Our task concerns Pd2RhIr (C2/m). We look for the strain along [001] under uniaxial stress at which its volume per atom is 13.99 Å³, within 0.01 Å³. The calculations use PBEsol and run in VASP. Keep in mind that only a few settings are available. They are -3, -2, -1 and 0 %.

The first run is at −1 %. It gives 14.04 Å³. The current value is too high. Here the physics helps, since stretching a crystal usually gives it more volume. The next setting is therefore −2 %. It gives 13.99 Å³. We have hit the target within the tolerance. The search is over.